Suppose we want a crystal with a maximum gap near the Fermi level of 1.617 eV, give or take 0.080 eV, among 9 point defects in crystals that contain aluminium. We calculate the maximum gap near the Fermi level of the candidates one by one with PBE, using VASP 6.6.1. The table below lists the distance to the site's neighbours for each candidate, taken from earlier calculations.

```
candidate,crystal structure,defect,mean distance to neighbours (Å)
ScAl3N4,Pmm2,8.33% Si,1.794
InAlN2,R-3m,"C-doped, cell of 28 atoms",2.217
Sc2AlInN4,C2/m,"Zn-doped, cell of 32 atoms",2.290
AlTlF4,I4/mcm,"Si-doped, cell of 24 atoms",1.717
Al3GaIn2N6,P3m1,"Zn-doped, cell of 48 atoms",2.054
AlGa4As4P,R3m,"Sb-doped, cell of 30 atoms",2.615
Al5GaN6,Cm,8.33% C,1.964
AlGa3O6,R3,8.33% N,2.046
AlGa3As2P2,Pmm2,16.7% Cd,2.592
```

For point defects in crystals that contain aluminium, earlier results show that the distance to the site's neighbours and the maximum gap near the Fermi level mostly move in opposite directions, so that a larger distance to the site's neighbours goes with a smaller maximum gap near the Fermi level. We used this trend to pick the next candidate.

1. First we calculate C-doped InAlN2, which gives 1.471 eV.
2. This is too low, so we next take a crystal with a smaller distance to the site's neighbours: Zn-doped Al3GaIn2N6, whose distance to the site's neighbours is 2.054 Å. It gives 1.091 eV.
3. The result for Zn-doped Al3GaIn2N6 moved away from the target, against the rule of thumb. So the distance to the site's neighbours is not all that counts, and we continue the search. Since we are below the target, we look for a smaller distance to the site's neighbours. For Al5GaN6 with 8.33% C it is 1.964 Å, and the result is 2.856 eV.
4. From a linear estimate based on the last two results, a distance to the site's neighbours of about 2.027 Å should reach the target. The best match left is AlGa3O6 with 8.33% N, at 2.046 Å, which gives 1.612 eV.

That matches the target of 1.617 eV, and so this crystal is the one sought. The search took four runs in total.